The aim of this numerical experiment is to find, among 11 crystals that contain zinc, one whose formation energy is −0.9674 eV/atom within 0.0200 eV/atom. The formation energy is calculated with PET-MAD-S 1.6+D3(BJ) in UPET, one candidate at a time. To guide the search, we use the mean atomic mass, which is known for each candidate and is shown below.

```
candidate   structure  mean atomic mass (u)
ZnBeGaCuS4        I-4                 41.99
Zn2SiGeN4          Pc                 35.94
ZnSiPbSe4         I-4                 88.08
ZnCdTe2        Pmn2_1                108.25
Zn2BeHg3S6         Cm                 77.83
CdZnS2          P-4m2                 60.48
MgZnCd2F8        Immm                 38.87
MgZnSe2          P3m1                 61.91
ZnCdSiS4         Imma                 47.73
Zn3BeS4          P3m1                 41.67
Zn6Te5S            Cm                 88.53
```

Since earlier results for crystals that contain zinc show a higher formation energy mostly accompanying a higher mean atomic mass, this relation serves as a guide in the search.

We begin with ZnCdSiS4, and the calculation gives −0.7272 eV/atom. To bring the value down toward the target, a crystal with a lower mean atomic mass is chosen next: MgZnCd2F8, at 38.87 u, which gives −2.8370 eV/atom. By a straight line through the last two results, the target lies near a mean atomic mass of 46.72 u. ZnBeGaCuS4 comes closest among the rest (41.99 u) and gives −0.9750 eV/atom. This crystal thus meets the target within the tolerance, which concludes the search after three runs.